### Searching crystals of three elements for a given Debye temperature

Take 11 crystals of three elements. We're looking for a Debye temperature of 239.54 K, to within 8.00 K. We compute one candidate at a time, with SevenNet-0 in SevenNet.

We already know the volume per atom of each candidate from earlier calculations. Here they are.

```
candidate	volume per atom (Å³)
Zn4Cd3O7 (Imm2)	14.237
NiRuSi2 (Pmn2_1)	13.046
ScTi6Sn6 (P6/mmm)	20.892
ZnBeS2 (I-42d)	17.121
MnCoNi6 (P4/mmm)	11.033
V4FeS8 (F-43m)	17.006
NbWSi2 (Pmc2_1)	15.036
HfSiC2 (P6_3mc)	12.807
ZrHf5N2 (C2)	17.742
CoRuSi2 (P4/mmm)	11.834
HfTiN2 (P4/mmm)	10.737
```

For crystals of three elements, a larger volume per atom mostly goes with a lower Debye temperature. That is what earlier results show. So it guides our choice.

1. For ZnBeS2, the Debye temperature is 435.43 K. That's our starting point.
2. That's above the target. We go for a larger volume per atom: ScTi6Sn6, with 20.892 Å³. Result: 237.75 K.

So this is the crystal we were looking for.